**Determination of the biaxial strain in the (0001) plane at which GaIn3Se2S2 (P3m1) attains a target effective hole mass**

The aim was to find the biaxial strain in the (0001) plane at which the effective hole mass of GaIn3Se2S2 (P3m1) reached 0.29 mₑ within 0.01 mₑ. This was determined from PBEsol+D3(BJ) calculations in GPAW. Prior to these calculations, the structures were relaxed with PBE+D3(BJ). The grid of settings comprised -3, -2, -1 and 0 % only.

Starting at 0 %, we obtained 0.17 mₑ.

Since the result from the extreme setting used first was too low, all remaining candidates lay on one side of it. The run with −1 % followed and yielded 0.21 mₑ.

A straight line through the last two runs reached the target at about −3.0 %. The nearest available setting was −3 %, which gave 0.29 mₑ.

This lay close enough to the target of 0.29 mₑ, and the search stopped after three runs.

The table below lists the complete set of runs, ordered as they were carried out.

| strain (%) | hole mass (mₑ) |
|---|---|
| 0 | 0.17 |
| −1 | 0.21 |
| −3 | 0.29 |